## Refractive index across crystals that contain silicon: searching for a target value

Out of 10 crystals that contain silicon, the goal is one with a refractive index of 2.48, within 0.04. Candidates are calculated one after another with PBEsol in the unnamed plane-wave code.

Previous calculations have already provided the minimum direct gap of all candidates, as shown here:

| candidate | structure | minimum direct gap (eV) |
|---|---|---|
| Si3Ge2SnN8 | Cc | 2.76 |
| SiS2 | P3_221 | 2.41 |
| SiPbO3 | cubic perovskite | 3.10 |
| SnSiO4 | F-43m | 2.97 |
| TiSiO4 | F-43m | 4.37 |
| HfSi3Ge2N8 | Cc | 2.96 |
| SiSe2 | P3_221 | 1.60 |
| SiS2 | I-42d | 3.01 |
| SiO2 | rutile | 5.35 |
| Si2N2O | Cmc2_1 | 4.94 |

A rule of thumb from earlier work on crystals that contain silicon: where the minimum direct gap is larger, the refractive index is mostly lower. This guides the choice here.

Starting with SiS2 (I-42d), the result is 2.35.

The result is below the target, so I moved to a crystal with a smaller minimum direct gap, namely Si3Ge2SnN8 (2.76 eV). That gives 2.21.

With Si3Ge2SnN8 the value went the wrong way, which shows that the minimum direct gap is not the only factor. To bring the value up, the next candidate needs a smaller minimum direct gap. That is SiS2 (P3_221), with 2.41 eV, which gives 2.51.

So this crystal is the one, found after three runs.